We want the strain along [100] under uniaxial stress at which GaInSbAs (Pmm2) has a volume per atom of 28.69 Å³, within 0.03 Å³. The calculations for this are done with PET-OMAD-S in UPET 0.3.1. The available settings are -2.4, -1.2, 0, +1.2 and +2.4 %, and runs can only be done at these values.

For a start, we try 0 %, which gives 28.36 Å³. Our result is too low, so we need to move the setting. We know that stretching a crystal usually gives it more volume. That points us to +1.2 %, which gives 28.52 Å³.

A linear estimate based on the last two runs points to about +2.5 %. At +2.4 %, the nearest available setting, the result is 28.68 Å³. This result is within the tolerance, and we are done after three runs.